Which of 12 crystals of space group P6_3/mmc has a density of 6.03 g/cm³, within 0.20 g/cm³? The density is calculated for one candidate at a time with SevenNet-l3i5 in SevenNet 0.13.0.

The mean atomic mass of each candidate is already known and listed below.

```
candidate  mean atomic mass (u)
ScAlSe3                      62
ScMnO3                       30
TaMn2                        97
Li3Ag                        32
Zr2Al3C4                     35
InBiO2                       89
Ti3In                        65
AgBiO2                       87
Ti3Bi                        88
AlCuS2                       39
GaN                          42
Al3Ir                        68
```

Among crystals of space group P6_3/mmc, those with a higher mean atomic mass mostly have a higher density. The search uses this as a guide.

1. The first candidate is Li3Ag. Its density comes out at 3.14 g/cm³.
2. Too low. ScAlSe3 is chosen next for its higher mean atomic mass of 62 u. The result is 4.22 g/cm³.
3. Below the target. The search turns to AgBiO2, whose mean atomic mass is 87 u, a higher value. Its result is 7.64 g/cm³.
4. A straight line through the last two results puts the target at a mean atomic mass of about 75 u. Of the candidates left, Al3Ir comes nearest, with 68 u. It gives 7.27 g/cm³.
5. Too high. Ti3In is chosen next for its lower mean atomic mass of 65 u. The result is 5.91 g/cm³.

This crystal is the match. The search took five runs.